## Screening antimony-doped crystals by substitution energy

Which of 13 antimony-doped crystals has a substitution energy of 1.7 eV, within 0.1 eV? The substitution energy is calculated with PBEsol in VASP 6.6.1, one candidate at a time.

The distance to the site's neighbours of every candidate is known from earlier calculations:

```
candidate   crystal structure                      defect  mean distance to neighbours (Å)
LaMg4Si3               P4/mmm  Sb-doped, cell of 32 atoms                             2.87
ZrTi2Pb3O9                 Pm  Sb-doped, cell of 30 atoms                             2.12
CdSnS3                    R32  Sb-doped, cell of 30 atoms                             2.63
ZnCd4Te5                  R3m  Sb-doped, cell of 30 atoms                             2.69
PbSnS2                   Pmmm  Sb-doped, cell of 24 atoms                             3.01
Li5GaTeN2              P4/mmm  Sb-doped, cell of 36 atoms                             2.87
GeO2                 P4_2/mnm  Sb-doped, cell of 24 atoms                             2.02
SiGeSnN4                   Pm  Sb-doped, cell of 28 atoms                             2.08
LiBi                   P4/mmm  Sb-doped, cell of 32 atoms                             3.15
Si3Ge3N8                   Cc  Sb-doped, cell of 28 atoms                             2.05
SrSi2               CdI2 type  Sb-doped, cell of 27 atoms                             2.65
MgCu4Sn                 F-43m  Sb-doped, cell of 24 atoms                             2.94
Hf2SnC               P6_3/mmc  Sb-doped, cell of 32 atoms                             3.17
```

Among antimony-doped crystals, earlier results link a larger distance to the site's neighbours to a lower substitution energy in most cases. The search uses this.

The first run, on Sb-doped PbSnS2, yields 1.5 eV. This is too low, so the next candidate has a smaller distance to the site's neighbours: Sb-doped MgCu4Sn, at 2.94 Å. It gives 0.3 eV. Against the rule of thumb, Sb-doped MgCu4Sn lands further from the target. The distance to the site's neighbours alone does not decide the outcome, and the search continues. Since the result lies below the target, Sb-doped ZrTi2Pb3O9 comes next, with a smaller distance to the site's neighbours of 2.12 Å. Its value is 1.2 eV. The value falls short of the target, which points to a smaller distance to the site's neighbours. Sb-doped GeO2, with 2.02 Å, gives 2.4 eV. Linear estimate: a distance to the site's neighbours of about 2.08 Å. Nearest remaining candidate: Sb-doped SiGeSnN4, at 2.08 Å, giving 1.7 eV. With this result, the crystal sought is found after five runs.